## Selection of a crystal with a given band gap from crystals that contain silicon

This page records a search among 11 crystals that contain silicon for a band gap of 0.748 eV, within 0.080 eV. Each candidate is calculated in turn with HSE06 in PySCF 2.15.1. Prior to these calculations, the structures were relaxed with PBE.

The mean atomic mass is already known for each candidate and is listed below.

```
candidate,structure,mean atomic mass (u)
SiC,Imm2,20
SiSn,P-6m2,73
Si5Sn,P3m1,43
SiSn7,P-43m,107
Si2GeSn,P-4m2,62
Si3Ge3SnC,Cm,54
SiSn3,P6_3mc,96
SiGe3,P-3m1,61
HgSiSbN,P3m1,91
SiGeO4,F-43m,27
SiSnC2,P-4m2,43
```

Earlier results for crystals that contain silicon show that those with a higher mean atomic mass mostly have a smaller band gap. This was used to guide the choice of candidates.

The first candidate is Si2GeSn, for which 0.647 eV is obtained. The result is below the target. SiGe3, whose mean atomic mass is lower (61 u), is calculated next, and 0.723 eV is obtained. Since the result lies within the tolerance of the target, the search among the crystals is ended here, after two runs.